### Shear modulus screening across crystals of three elements

Target: a shear modulus of 195.8 GPa, within 4.0 GPa, among 13 crystals of three elements. Each candidate is calculated separately with PBE in Quantum ESPRESSO 7.5. Values of the volume per atom from earlier calculations are given for each candidate in the table below.

| candidate | structure | volume per atom (Å³) |
|---|---|---|
| K4H3Br | Pm-3m | 29.232 |
| Na4Br3F | Pm-3m | 24.805 |
| LiZnAs | half-Heusler | 17.697 |
| ScInN2 | Pmmn | 12.232 |
| BaMoO3 | cubic perovskite | 13.442 |
| Sr3SnO | Pm-3m | 27.677 |
| Y2ZnCu | Heusler | 21.941 |
| Sc3InB | Pm-3m | 20.624 |
| Pb4Se3S | Pm-3m | 29.327 |
| RbMgF3 | cubic perovskite | 14.084 |
| Hf2CN | P4/mmm | 12.145 |
| Al4RhIr3 | Im-3m | 13.677 |
| Ca3GeAs | Pm-3m | 33.249 |

The selection uses a trend seen in earlier results for crystals of three elements: a larger volume per atom mostly comes with a lower shear modulus.

Run 1: Sc3InB, shear modulus 55.1 GPa. The value is below the target. The next candidate, ScInN2, has a smaller volume per atom (12.232 Å³) and gives 104.2 GPa. Since the result falls short of the target, the search turns to Hf2CN, whose volume per atom is smaller, at 12.145 Å³. Its result is 194.9 GPa. This is within the tolerance of the target, so this crystal is the one sought.